The question is which strain along [110] under uniaxial stress brings the Fermi velocity of AlRu (CsCl type) to 5.420 ×10⁵ m/s, within 0.009 ×10⁵ m/s. Calculations with PBE in the unnamed code answer it. Runs are possible only at -2.4, -1.2, 0, +1.2 and +2.4 %.

The first run, at 0 %, gives 5.484 ×10⁵ m/s. The result lies above the target. With one point, the trend is unknown. The next run, at -2.4 %, gives 5.529 ×10⁵ m/s. A straight line through the last two runs reaches the target near +3.4 %. The nearest available setting is +2.4 %. It gives 5.396 ×10⁵ m/s. The linear estimate from the last two runs is about +1.5 %. The closest setting on offer is +1.2 %. The result is 5.439 ×10⁵ m/s. The results for +1.2 % and +2.4 % straddle 5.420 ×10⁵ m/s. These settings are neighbours. Neither result is close enough. +1.2 % gives the nearest value, 5.439 ×10⁵ m/s. A straight line between the two results meets the target near +1.7 %.